The question is which share of Hf replaced by W brings the volume per atom of HfO2 (P2_1/c) to 10.25 Å³, within 0.07 Å³. It is answered by PBE calculations carried out with VASP. Runs are available at 0, 25, 50, 75 and 100 % and at no intermediate or further settings.

Starting at 50 %, the calculated value is 11.14 Å³.

The value is above the target, and the direction of change is not yet known, so a second run is done at 0 %, giving 11.67 Å³.

The last step went in the wrong direction, so the next run is at 75 %, on the other side. It gives 10.78 Å³.

Continuing in the same direction to 100 % gives 10.25 Å³, as the previous step was too short.

The result is within the tolerance, which ends the search. In total, four runs were needed.